The aim is to find, among 13 crystals of the Cu3Au type, one with a transverse speed of sound of 1.136 km/s (tolerance 0.060 km/s). Candidates are calculated one by one using PET-MAD-S 1.6 in UPET.

Earlier calculations give the following values of mean nearest-neighbour distance for the candidates:

```json
[
  {"candidate": "NbIr3", "mean nearest-neighbour distance (Å)": 2.76},
  {"candidate": "Cd3Pd", "mean nearest-neighbour distance (Å)": 2.98},
  {"candidate": "NaPb3", "mean nearest-neighbour distance (Å)": 3.46},
  {"candidate": "GaPt3", "mean nearest-neighbour distance (Å)": 2.76},
  {"candidate": "Au3Pd", "mean nearest-neighbour distance (Å)": 2.89},
  {"candidate": "Pd3Sn", "mean nearest-neighbour distance (Å)": 2.83},
  {"candidate": "MgCd3", "mean nearest-neighbour distance (Å)": 3.10},
  {"candidate": "Mg3Sn", "mean nearest-neighbour distance (Å)": 3.15},
  {"candidate": "AlPt3", "mean nearest-neighbour distance (Å)": 2.76},
  {"candidate": "ZrIn3", "mean nearest-neighbour distance (Å)": 3.16},
  {"candidate": "InPt3", "mean nearest-neighbour distance (Å)": 2.84},
  {"candidate": "Au3Pt", "mean nearest-neighbour distance (Å)": 2.89},
  {"candidate": "Cu3Ge", "mean nearest-neighbour distance (Å)": 2.60}
]
```

The choice was guided by earlier results for crystals of the Cu3Au type: where the mean nearest-neighbour distance is larger, the transverse speed of sound is mostly lower.

1. First candidate: Au3Pd, 1.304 km/s.
2. The value is above the target, so Cd3Pd is chosen for its larger mean nearest-neighbour distance of 2.98 Å. Its result is 1.549 km/s.
3. The result for Cd3Pd moved away from the target, against the rule of thumb, so mean nearest-neighbour distance does not decide the matter on its own. The search continues. With the result too high, the next choice is Mg3Sn, which has a larger mean nearest-neighbour distance (3.15 Å). The calculation gives 2.821 km/s.
4. The rule of thumb fails for Mg3Sn: its result is further from the target than before. Mean nearest-neighbour distance therefore cannot be the only factor, and the search continues. With the result too high, the next choice is NaPb3, which has a larger mean nearest-neighbour distance (3.46 Å). The calculation gives 1.136 km/s.

This crystal is therefore the one sought, and the search ends here.